Screening the mean nearest-neighbour distance of crystals that contain oxygen

Which of 14 crystals that contain oxygen reaches a mean nearest-neighbour distance of 1.56 Å, to within 0.03 Å? Candidates are calculated in turn with AM05 in VASP.

The table gives the known mean atomic mass of every candidate.

```
candidate,structure,mean atomic mass (u)
Y2Te2O,P-6m2,90
TiO2,Fd-3m,27
YNbO4,P-4m2,41
Sr2ZnWO6,Fm-3m,52
LiNbO3,R-3,30
SrTaO3,cubic perovskite,63
AlInB2O6,R-3,26
Ba2HfTiO6,P4/mmm,60
Ba2ZrHfO6,Fm-3m,64
Ge2CO6,C222,28
LuScAl2O6,I-42m,37
BaZrO3,cubic perovskite,55
TiO2,rutile,27
LiZr2AsO6,P4/mmm,36
```

For crystals that contain oxygen, earlier results link a higher mean atomic mass with a larger mean nearest-neighbour distance in most cases, which indicates where to look next.

The first candidate is Ba2ZrHfO6, with a mean nearest-neighbour distance of 2.25 Å. The value is too high, which points to a lower mean atomic mass. The next candidate, AlInB2O6 at 26 u, gives 1.52 Å. From a linear estimate, the target should correspond to a mean atomic mass of about 28 u. Next is Ge2CO6, whose mean atomic mass of 28 u is nearest to that, giving 1.55 Å. This is the crystal that matches 1.56 Å, found after three runs.